The aim is to find which of 11 crystals that contain scandium has a density of 4.13 g/cm³, within 0.10 g/cm³. The density is calculated for one candidate at a time, with MACE-MPA-0 in MACE. The candidates and their known mean atomic masses are listed below.

```
candidate  structure  mean atomic mass (u)
ScGaIn2O6      P-6m2                 44.03
ScAlN2            Cm                 24.99
Sc2BN3          P3m1                 23.79
ScNbPb2O6       Pmm2                 64.83
ScInO3            Cm                 41.55
LuScO3          R-3c                 53.58
LuSc2BiO6        R32                 56.99
Sc2TaNbO8         Cm                 40.98
LaScTa2O8        I-4                 56.15
Lu2Sc3N5        Immm                 55.48
CsScPBr          R3m                 72.19
```

Within crystals that contain scandium, earlier results show a trend. Those whose mean atomic mass is higher mostly have a density that is higher. This trend guides which candidate is taken next.

The first candidate, Lu2Sc3N5, gives 7.49 g/cm³. Since the result lies above the target, a crystal with a lower mean atomic mass is taken next: Sc2BN3, at 23.79 u, which gives 3.37 g/cm³. A straight line through the last two points indicates a mean atomic mass of about 29.64 u, and ScAlN2, whose mean atomic mass of 24.99 u is the nearest among the rest, returns 4.07 g/cm³. This value is within the tolerance. The search thus ends after three runs with this crystal.